The aim of this search is to find the strain along [1-100] under uniaxial stress at which the volume per atom of SrCO3 (R-3c) reaches 14.258 Å³, within 0.006 Å³. Each setting is checked by a calculation with PBEsol in VASP 6.6.1. The available settings are -3, -1.5, 0, +1.5 and +3 %, and runs at any other setting are not possible.

At 0 %, the starting point, the result is 14.290 Å³.

It is known that stretching a crystal usually gives it more volume. With the value so far too high, the workflow continues on the side this indicates and calculates −3 %, which yields 14.214 Å³.

Following a straight line through the previous two runs, the target should lie near −1.3 %. The nearest setting that can be used is −1.5 %, and it yields 14.256 Å³.

This meets the target within the allowed tolerance, and the search ends with three runs in total.